**Choosing the strain along [110] under uniaxial stress for a target volume per atom in LaGdB12 (Fm-3m)**

This section looks for the strain along [110] under uniaxial stress that brings the volume per atom of LaGdB12 (Fm-3m) to 10.01 Å³ within 0.01 Å³. Each run is a PBEsol calculation in VASP. The settings we are able to run are -1, 0, +1 and +2 %, and no others.

The first setting is 0 %, which gives 9.92 Å³. It helps to remember that stretching a crystal usually gives it more volume. Our value is too low, so +1 % is the next setting on the right side, and it gives 9.96 Å³. The linear estimate from the last two runs is about +2.2 %. At +2 %, the nearest available setting, we get 10.01 Å³. That is close enough to 10.01 Å³, and the search ends after three runs.